Tuning Ti2AlGa (P4/mmm) to a wanted Fermi velocity by varying the strain along [110] under uniaxial stress

We want the strain along [110] under uniaxial stress at which Ti2AlGa (P4/mmm) has a Fermi velocity of 3.40 ×10⁵ m/s, give or take 0.01 ×10⁵ m/s. The runs below use rVV10 in VASP. The crystal structures were relaxed beforehand with PBE, not with the method used for these values. For this one, runs can be done at 0, +1.5, +3 and +4.5 % and nowhere in between.

I started at 0 %, which gives 3.48 ×10⁵ m/s.
Too high on the first try, and that try was already at one end of the range. So the remaining candidates all lie on one side, and the next run uses +3 %, giving 3.43 ×10⁵ m/s.
Drawing a straight line through the last two points puts the target near +4.8 %. The closest setting I can use is +4.5 %, and it gives 3.38 ×10⁵ m/s.
So the search finishes without a setting that works. The target 3.40 ×10⁵ m/s lies between the values for the adjacent settings +3 % and +4.5 %, and neither is within tolerance. +4.5 % is the nearer of the two at 3.38 ×10⁵ m/s. Drawing a straight line between them gives an estimate of about +3.9 %.